This search runs through 11 films that contain titanium, one calculation at a time, until one has an ionisation energy of 8.7 eV, within 0.1 eV. All calculations use HSEsol in VASP 6.6.1. The crystal structures used here had been relaxed beforehand with a different method, PBEsol. Previous calculations have established the band gap of every candidate. These values are collected in the following table.

| candidate | crystal structure | film | band gap (eV) |
|---|---|---|---|
| TiO2(110) | I4_1/amd | 6.7 Å | 3.7 |
| TiSiO4(100) | Cmmm | 9.4 Å | 2.2 |
| TiSiC2(11-20) | P3m1 | 6.5 Å | 1.7 |
| Sr2TiO4(001) | I4/mmm | 6.3 Å | 3.4 |
| ZrTiO4(100) | I-4m2 | 3.9 Å | 5.3 |
| Ti4SeO7(100) | – | 12 Å, Se at the surface | 2.2 |
| TiGeO4(100) | Pmn2_1 | 4.4 Å | 2.5 |
| TiSiN2O(010) | Cc | 11.6 Å | 3.1 |
| MgHfTiO5(100) | C2/m | 10.0 Å | 4.2 |
| HfTiO4(010) | P2_1/m | 5.8 Å | 5.8 |
| TiGe2O6(001) | C2 | 5.8 Å | 4.1 |

In earlier results for films that contain titanium, the band gap and the ionisation energy have mostly risen together, so that a larger band gap meant a higher ionisation energy. The search follows this trend.

The calculation for TiSiC2(11-20), the first candidate, gives 4.7 eV. The last result lies below the target, which calls for a larger band gap. The candidate ZrTiO4(100), at 5.3 eV, yields 8.3 eV. Following a straight line through the latest pair of results gives a band gap of about 5.7 eV. At 5.8 eV, HfTiO4(010) is the closest candidate left, and it gives 8.8 eV. The value now falls within the accepted range around the target, so this is the crystal the search was after.